This entry seeks the pressure at which ScAlN2 (R3m) has a volume per atom of 11.73 Å³. A deviation of 0.05 Å³ is accepted. The runs use LDA in CP2K. The permitted settings are 0, 4, 8 and 16 GPa. Runs at other settings are not possible.

The search starts at 0 GPa. The value there is 12.02 Å³. The result up to now is too high. The relevant fact is that pressure lowers the volume per atom. This points toward 8 GPa. At 8 GPa the value is 11.51 Å³.

The last two runs define a straight line. It meets the target at about 4.5 GPa. At 4 GPa, the nearest setting, the value is 11.75 Å³. The result at 4 GPa is 11.75 Å³. This satisfies the target of 11.73 Å³. The search took three runs.

The runs are summarized below. The rows follow the sequence of calculations.

```
pressure (GPa)  volume per atom (Å³)
0                              12.02
8                              11.51
4                              11.75
```